At which shear strain between [001] and [110] does BaTiO3 (cubic perovskite) have a mean nearest-neighbour distance of 2.173 Å, within 0.001 Å? To be answered by PBE calculations in Quantum ESPRESSO. Runs are available only at 0, +1.8, +3.6 and +5.4 %.

At 0 %: 2.177 Å. Result of the first run is above the target. That run already sat at the limit of the range, so the search can only move one way. +3.6 % gives 2.170 Å. A line through the last two results gives about +2.1 %. Nearest setting is +1.8 %, result 2.173 Å. That meets the tolerance. No further runs needed.